Take RuMo2Si6 (P-3m1). Which pressure gives it a density of 5.744 g/cm³, to within 0.009 g/cm³? We'll find out by running r2SCAN in VASP. The choices are 0, 1.5, 3 and 6 GPa. Those are the only settings we can run.

At 0 GPa, the result is 5.563 g/cm³. That's our starting point. Our value is too low. Because pressure raises the density, the next step is 3 GPa. It gives 5.657 g/cm³. Put a straight line through those two points. The target sits at roughly 5.8 GPa. We run 6 GPa, the nearest setting, and get 5.747 g/cm³. That is inside the tolerance. We end the search after three runs.